For GaAs (zinc blende), find the biaxial strain in the (001) plane at which the mean nearest-neighbour distance comes to 2.479 Å within 0.001 Å. Each run is a calculation with PBE in GPAW. The setting must be one of -3, -2, -1 and 0 %, as no other runs are possible.

Starting at 0 %, the result is 2.498 Å. So far the result is too high, and stretching a crystal usually moves its atoms apart. This points to -2 % as the next setting. It gives 2.479 Å. Since this lies within the tolerance of the target value, no further runs are needed.